This section searches 8 films that contain bromine for one with a minimum direct gap of 4.137 eV. A deviation of 0.100 eV is allowed. Each candidate is calculated separately with LDA in VASP 6.6.1. Earlier calculations provide the mean nearest-neighbour distance of all candidates. These values are listed below.

```
candidate,crystal structure,film,mean nearest-neighbour distance (Å)
RbBr(110),CsCl type,22.4 Å,3.425
Na4Br2O(001),I4/mmm,14.5 Å,2.425
CsPbBr3(010),Pnma,4.5 Å,2.979
MgSn2Br6(10-10),P-31m,18.2 Å,2.695
Si3Br(0001),–,"10 Å, H-capped, Br at the surface",2.280
BaSrCuBrO2(11-20),R3m,4.1 Å,2.155
K2BrCl(11-20),R-3m,8.8 Å,3.011
Li5Br2Cl3(11-20),R-3m,3.6 Å,2.296
```

The choice of candidate follows earlier results. For films that contain bromine, the mean nearest-neighbour distance and the minimum direct gap mostly rise together.

The search begins with Na4Br2O(001). Its minimum direct gap is 2.149 eV. The value lies below the target. A crystal with a larger mean nearest-neighbour distance is therefore next. This is K2BrCl(11-20), at 3.011 Å. The result is 4.074 eV. The target of 4.137 eV is met within the tolerance. The search over crystals took two runs.